**Matching a wanted minimum direct gap within crystals that contain rubidium**

The task is to find, among 11 crystals that contain rubidium, one with a minimum direct gap of 4.608 eV (within 0.100 eV). Candidates are calculated one by one using r2SCAN in VASP. From earlier calculations, we already know the formation energy of every candidate. The table lists them.

| candidate | structure | formation energy (eV/atom) |
|---|---|---|
| RbAlC2O6 | R-3 | -2.1183 |
| RbLiS | P4/nmm | -1.4082 |
| RbInTe2 | I4/mcm | -0.9058 |
| Rb3VO8 | I-42m | -1.4475 |
| RbAuH2S2 | Pm | -0.4268 |
| RbHf2InO6 | P4/mmm | -2.8337 |
| RbKIBr | P4/mmm | -1.9405 |
| RbNbN2 | R-3m | -0.8339 |
| Rb2SnAs2 | Ibam | -0.5534 |
| Rb5Sr2Bi3 | I4/mmm | -0.6939 |
| Rb3SiH7 | P4/mbm | -0.2490 |

In earlier results for crystals that contain rubidium, the minimum direct gap was mostly smaller where the formation energy was higher. This helps decide which candidate to try.

The first candidate is RbInTe2. Its minimum direct gap comes out at 1.719 eV.

That is too low, so next is a crystal with a lower formation energy. This is RbKIBr, at -1.9405 eV/atom, and it gives 4.673 eV.

That matches 4.608 eV within the tolerance, so this is our crystal.